Of 9 crystals of space group Ccce, one was sought with a lattice parameter c of 6.466 Å, within 0.040 Å. The lattice parameter c was calculated candidate by candidate, using r2SCAN in VASP 6.6.1. The table gives the known mean atomic mass of every candidate.

| candidate | mean atomic mass (u) |
|---|---|
| Cd4Pt | 128.94 |
| Al4Pt | 60.60 |
| PtGe4 | 97.12 |
| PtPb4 | 204.78 |
| PtSn4 | 133.98 |
| CuSn4 | 107.68 |
| NiSn4 | 106.71 |
| In4Au | 131.25 |
| PtSi4 | 61.48 |

Earlier results for crystals of space group Ccce showed that those with a higher mean atomic mass mostly had a larger lattice parameter c. This guided the choice of candidates.

First candidate: NiSn4. Its lattice parameter c came out as 6.275 Å.

Below target, so the search went to In4Au, whose mean atomic mass of 131.25 u is higher. Result: 6.425 Å.

From a straight line through the last two points, the target lay at a mean atomic mass of about 137.96 u. PtSn4, at 133.98 u, was the closest match left, and it gave 6.451 Å.

That matched the target of 6.466 Å within the tolerance, and the search among crystals stopped here.